We look for a crystal among 12 crystals that contain lithium with a minimum direct gap of 1.3 eV. A deviation of up to 0.1 eV is accepted. Each candidate is calculated separately with GPAW at the PBEsol+D3(BJ) level. The geometries come from an earlier relaxation with r2SCAN.

For all candidates, the mean atomic mass is known in advance:

```
candidate,mean atomic mass (u)
Li4GeCO6 (C2),17.4
LiInSe2 (Pna2_1),69.9
LiHS (Ama2),13.3
Li2AlInTe4 (I-4),83.3
LiH (rock salt),4.0
LiAlTe2 (P3m1),72.3
Na3LiO2 (Pn-3m),18.0
LiO (P6_3/mmc),11.5
Li2MgGeSe4 (I-42m),53.3
Li2SiO3 (Cmc2_1),15.0
K5LiS3 (P-62m),33.2
CaLiP (P-62m),26.0
```

In earlier results for crystals that contain lithium, candidates whose mean atomic mass is higher mostly have a minimum direct gap that is smaller. We rely on this when choosing. For Na3LiO2, the first candidate, we get 2.5 eV. Too high. We move to a higher mean atomic mass and try K5LiS3 (33.2 u). The result is 1.7 eV. This is too high. So we pick a crystal with a higher mean atomic mass: Li2MgGeSe4, at 53.3 u. It gives 1.7 eV. Above target. The next choice is LiInSe2, with a higher mean atomic mass of 69.9 u. Its result is 1.6 eV. The result is above the target. The next candidate should have a higher mean atomic mass. We take LiAlTe2, whose mean atomic mass is 72.3 u, and get 1.3 eV. This crystal matches the target within the tolerance. The search is done.